At which pressure does the density of WS3 (P4/nmm) reach 4.7 g/cm³, within 0.1 g/cm³? Calculations with PBE+D3(BJ) in VASP answer this. Runs are possible only at 0, 1.5, 3, 4.5 and 6 GPa.

At 0 GPa, the first run gives 4.1 g/cm³. So far the result is too low. Because pressure raises the density, the search turns to 1.5 GPa. The run there gives 4.3 g/cm³.

Drawing a straight line through the last two points puts the target near 4.5 GPa, so 4.5 GPa comes next and gives 4.7 g/cm³. This falls within the tolerance, so the search for 4.7 g/cm³ ends with three runs.

All runs described above are listed below in the order in which they were made.

| pressure (GPa) | density (g/cm³) |
|---|---|
| 0 | 4.1 |
| 1.5 | 4.3 |
| 4.5 | 4.7 |